Selecting among films with (010) faces that contain sulfur by ionisation energy

The question here is which of 11 films with (010) faces that contain sulfur has an ionisation energy of 5.73 eV, within 0.08 eV, with the ionisation energy calculated for one candidate at a time at the PBEsol level in GPAW. For each of the candidates, the mean nearest-neighbour distance has already been calculated in earlier work, and these values are collected in the table below.

\begin{tabular}{lrrr}
\hline
candidate & crystal structure & film & mean nearest-neighbour distance (Å) \\
\hline
BaSeS(010) & Cc & 7.2 Å & 2.56 \\
Rb2S(010) & Pnma & 5.0 Å & 3.12 \\
Cs2HfS3(010) & P2\_1/m & 5.8 Å & 2.70 \\
Ge3TeSeS(010) & Cm & 9.9 Å & 2.52 \\
AgBi2S3Br(010) & P2\_1/m & 4.0 Å & 2.49 \\
GaAgSeS(010) & Cc & 12.3 Å & 2.38 \\
Li2LuBiS4(010) & C2/m & 3.8 Å & 2.42 \\
InCuSeS(010) & Cc & 4.0 Å & 2.33 \\
Ge5Te4S(010) & Cm & 4.1 Å & 2.65 \\
Zn3SeS2(010) & Imm2 & 11.6 Å & 2.30 \\
AgBi2S3Cl(010) & P2\_1/m & 7.9 Å & 2.53 \\
\hline
\end{tabular}

For films with (010) faces that contain sulfur, earlier results show that the mean nearest-neighbour distance and the ionisation energy mostly move in opposite directions, with a larger mean nearest-neighbour distance usually coinciding with a lower ionisation energy, and the search made use of this.

The search starts with AgBi2S3Cl(010), for which the calculation gives 5.22 eV.

Because the last value is too low, Li2LuBiS4(010) is chosen next for its smaller mean nearest-neighbour distance of 2.42 Å, yielding 5.54 eV.

Joining the last two results by a straight line suggests a mean nearest-neighbour distance near 2.35 Å. The nearest remaining candidate is InCuSeS(010), with 2.33 Å, for which the result is 5.41 eV.

Contrary to the guiding rule, the result for InCuSeS(010) lies further from the target, so factors other than the mean nearest-neighbour distance also play a part. As the result falls short of the target, the search turns to a crystal with a smaller mean nearest-neighbour distance, namely Zn3SeS2(010) (2.30 Å), and obtains 5.77 eV.

The crystal thus satisfies the requirement, and the search concluded after four runs.